### The transverse speed of sound of crystals of space group Fd-3m and a search for a target value

This part looks for a crystal among 10 crystals of space group Fd-3m whose transverse speed of sound is 3.228 km/s, with a tolerance of 0.050 km/s. Candidates are calculated one after the other with r2SCAN, using VASP 6.6.1. The mean nearest-neighbour distance of each candidate is already known from earlier calculations and is listed in the table below.

| candidate | mean nearest-neighbour distance (Å) |
|---|---|
| Co | 2.42 |
| SnTe2 | 2.97 |
| HfS2 | 2.54 |
| TiS2 | 2.43 |
| MnO2 | 1.91 |
| WS2 | 2.42 |
| TaW | 2.80 |
| ZrS2 | 2.57 |
| NbW | 2.79 |
| Nb | 2.86 |

Among crystals of space group Fd-3m, the transverse speed of sound has mostly been found to decrease as the mean nearest-neighbour distance becomes larger in earlier results, so this helped decide which candidate to try next. The search starts with SnTe2, which gives 1.341 km/s. The result lies below the target, so Co is tried next, as its mean nearest-neighbour distance is smaller (2.42 Å). It gives 3.206 km/s. This is within the tolerance of the target, so this crystal is the one that was looked for.